This search finds the share of W replaced by Ta that brings the lattice parameter a of TiW7 (Cmmm) to 3.1828 Å, with a tolerance of 0.0007 Å. All runs were done with PET-MAD-S 1.6 in UPET. Only the settings 0, 3.57, 7.14 and 14.29 % can be used here, so any value in between has to be judged from these runs.

At 3.57 %, the result is 3.1789 Å.

This falls short of the target, but the direction of change is not yet known. A run at 7.14 % gives 3.1828 Å. That meets the target within the tolerance, which ends the search after two runs.